The question is at which thickness of a film with (10-10) faces the minimum direct gap of NaLaTe2 (R-3m) reaches 1.23 eV, within 0.05 eV. We answer it with PBEsol calculations in VASP. Only the settings 4, 5.3, 6.6 and 7.9 Å can be used here, so any value in between has to be judged from these runs.

Starting at 4 Å, we obtain 0.57 eV.

We began at the edge of the range of settings, and the value fell short. The search can only continue on the remaining side, and the next candidate is 5.3 Å, giving 0.59 eV.

The last change helped but fell short. Pushing on to 6.6 Å yields 1.25 eV.

This falls inside the tolerance, so no further runs are needed. In total the search took three runs.